Which pressure puts the maximum atomic spin moment of BaSrRu2O6 (Imm2) at 0.797 μB, within 0.020 μB? Calculations with rev-vdW-DF2 in VASP settle it. Relaxation was done separately, with PBEsol. Runs are only available at 0, 5, 10 and 20 GPa.

A first run at 10 GPa gives 1.034 μB. Too high, but one run can't show which way to move. A second run at 0 GPa: 1.162 μB. Wrong way. Going to the other side, 20 GPa gives 0.797 μB. That is close enough, so the search stops after three runs.